The biaxial strain in the (001) plane at which Sr3HfMn2O9 (P4/mmm) attains a given volume per atom

The question is at which biaxial strain in the (001) plane the volume per atom of Sr3HfMn2O9 (P4/mmm) reaches 12.001 Å³, within 0.020 Å³. Calculations with r2SCAN in VASP 6.6.1 answer it. Calculations are available only at -2.25, -1.5, -0.75 and 0 %.

The search starts at -0.75 %, which gives 11.939 Å³.

The value so far is too low. Since stretching a crystal usually gives it more volume, the next setting is 0 %, which gives 12.056 Å³.

The target of 12.001 Å³ lies between the results for the neighbouring settings -0.75 % and 0 %, yet neither comes within the tolerance. The closer is 0 %, with 12.056 Å³, and a straight line between the two results reaches the target at about -0.35 %.